We want to find the biaxial strain in the (11-20) plane at which the band gap of MgZnTe2 (P3m1) comes to 1.23 eV, to within 0.02 eV, using PBE calculations in FLEUR. The crystal structures were relaxed beforehand with PBEsol, a different method from the one used for these values. Only the settings 0, +1.5, +3 and +4.5 % are available for runs.

A first run at 0 % yields 1.36 eV. The first run already used the setting at the end of the range, and its value came out too high. Only settings on one side remain, so the next run used +3 %, which gave 1.09 eV.

A linear estimate from the two most recent runs gives about +1.4 %. The nearest available setting is +1.5 %, which yields 1.24 eV. The value is within the tolerance, and we stopped the search at this point, after three runs in total.